# Finding a crystal with a set density of states near the Fermi level among crystals that contain vanadium

The task is to pick out, from 17 crystals that contain vanadium, a crystal whose density of states near the Fermi level is 0.313 states/eV per atom within 0.040 states/eV per atom. Candidates are run one after another with PBEsol in VASP.

Mean nearest-neighbour distance for each candidate, from earlier calculations:

| candidate | mean nearest-neighbour distance (Å) |
|---|---|
| La2VCuO6 (P4/mmm) | 2.041 |
| HfTiNbVN4 (P2/m) | 2.150 |
| TaVPC (P-6m2) | 2.204 |
| Hf2TaVSi4 (Pmmm) | 2.583 |
| Ba2VCrO6 (P4/mmm) | 2.097 |
| VCu4O4 (I-4) | 1.875 |
| NaVS2 (R-3m) | 2.521 |
| VMo2N (P6_3/mmc) | 2.253 |
| VFeB8 (P2/m) | 1.792 |
| TiV2W (Heusler) | 2.650 |
| VRu3 (P6_3/mmc) | 2.606 |
| V2W3C5 (P-6m2) | 2.146 |
| HfV2CN2 (I4/mmm) | 2.047 |
| ZrV2C3 (I4/mmm) | 2.050 |
| V2O5 (I4/mmm) | 1.776 |
| VAs (Pnma) | 2.410 |
| KVS2 (R3m) | 2.591 |

Guide for the search: among crystals that contain vanadium, the mean nearest-neighbour distance and the density of states near the Fermi level have mostly risen together in earlier results, a larger mean nearest-neighbour distance going with a higher density of states near the Fermi level.

Began with V2W3C5 and got 0.536 states/eV per atom. Too high, so next a crystal with a smaller mean nearest-neighbour distance: La2VCuO6 (mean nearest-neighbour distance 2.041 Å), which gives 0.357 states/eV per atom. That is above the target. Moved to a smaller mean nearest-neighbour distance with VCu4O4, at 1.875 Å. Result: 0.522 states/eV per atom. The result for VCu4O4 moved away from the target, against the rule of thumb, so mean nearest-neighbour distance is not all that counts. Carrying on. Since the last result is too high, tried V2O5 (a smaller mean nearest-neighbour distance, 1.776 Å) and got 0.302 states/eV per atom. Match found: this is the crystal that was looked for. Search closed.